Matching a required Debye temperature among crystals that contain silver

The search is for a crystal among 15 crystals that contain silver whose Debye temperature is 261 K, within 8 K. Candidates are calculated one at a time with SevenNet-l3i5 in SevenNet 0.13.0.

Earlier calculations give the mean nearest-neighbour distance of each candidate, as listed below.

| candidate | mean nearest-neighbour distance (Å) |
|---|---|
| AlCuAgPt (Pmmm) | 2.643 |
| GaNiAgPd (Cm) | 2.668 |
| AgPt2Ir (C2/m) | 2.732 |
| CuAgSi4P6 (Cm) | 2.260 |
| AgIrRu2 (C2/m) | 2.690 |
| AlCoAg (R3m) | 2.540 |
| CuAgCl2 (P4/mmm) | 2.698 |
| Li2Zn2AgAu (P-6m2) | 2.609 |
| Al3Co2Ag2 (Cm) | 2.463 |
| Cu2AgPt (R3m) | 2.618 |
| AgPt (P4/mmm) | 2.812 |
| Ag2Au7 (P-31m) | 2.919 |
| AlNiAg (R3m) | 2.506 |
| Hf2Ag (Cmmm) | 3.055 |
| Cs4AgF5 (C2/m) | 2.598 |

For crystals that contain silver, previous results indicate that the Debye temperature is mostly lower where the mean nearest-neighbour distance is larger. The search uses this to select candidates.

The search starts with CuAgSi4P6, which gives 378 K. Too high a result calls for a larger mean nearest-neighbour distance. The choice falls on AlCoAg, whose mean nearest-neighbour distance is 2.540 Å, and it gives 317 K. By a linear estimate, a mean nearest-neighbour distance of about 2.797 Å should meet the target. Among the remaining crystals, AgPt lies nearest with 2.812 Å. Its result is 210 K. The last two results, joined by a straight line, point to a mean nearest-neighbour distance of about 2.682 Å. The next candidate is AgIrRu2, whose mean nearest-neighbour distance of 2.690 Å comes closest, and it gives 249 K. A linear estimate from the last two results places the target near a mean nearest-neighbour distance of 2.652 Å. The closest remaining candidate is AlCuAgPt, at 2.643 Å, which yields 260 K. It is thus the crystal that was looked for.